Which of 8 crystals of space group Cm has a density of 6.200 g/cm³, within 0.060 g/cm³? To find out, we calculate the density of one candidate after another with r2SCAN+D3(BJ) in VASP. For all candidates, the mean atomic mass is known in advance. The values are as follows.

```
candidate     mean atomic mass (u)
ZrHf2TeSe4S                 102.64
ZrHf2Te3Se2S                113.45
BiSb3S6                      76.66
Bi2Sb2Se3S3                  99.46
Bi2Sb2Te3S3                 114.05
AlB4As2N3                    26.21
Bi5SbTe2S7                  109.75
Mo4Se5S3                     72.90
```

For crystals of space group Cm, previous results indicate that the density is mostly higher where the mean atomic mass is higher. This trend is used to choose candidates.

1. Starting with AlB4As2N3, we obtain a density of 3.265 g/cm³.
2. The result lies below the target. We therefore move to a higher mean atomic mass and calculate Bi2Sb2Se3S3 (99.46 u), which yields 6.227 g/cm³.

This crystal therefore meets the requirement, which completes the search.